This run series determines the strain along [010] under uniaxial stress at which the transverse strain of InPO4 (Pnma) reaches 0.595 %, within 0.060 %. Each run is a PBEsol calculation in VASP. Only the settings -2.4, -1.2, +1.2 and +2.4 % are available for runs.

At +1.2 %, the first run gives -0.299 %.

The value so far is too low. Since a crystal that is stretched in one direction usually shrinks across it, the next setting is taken from the side this points to. That setting is -1.2 %. It gives 0.310 %.

A straight line through the last two runs reaches the target at about -2.3 %. The nearest available setting is -2.4 %. The run at -2.4 % gives 0.624 %.

The target of 0.595 % is reached within the tolerance. The search stops after three runs.